This section looks for the pressure at which the mean nearest-neighbour distance of W2Te3Se (P3m1) is 2.658 Å, within 0.001 Å. All runs use MACE-MPA-0+D3(BJ) in MACE. The accessible settings are limited to 0, 2, 4 and 6 GPa, and no intermediate values can be run.

A first run at 0 GPa yields 2.668 Å. It is known that pressure usually brings the atoms closer together. With the current value too high, the search moves to 2 GPa, and the run returns 2.659 Å. Here the result falls within the tolerance, which concludes the search.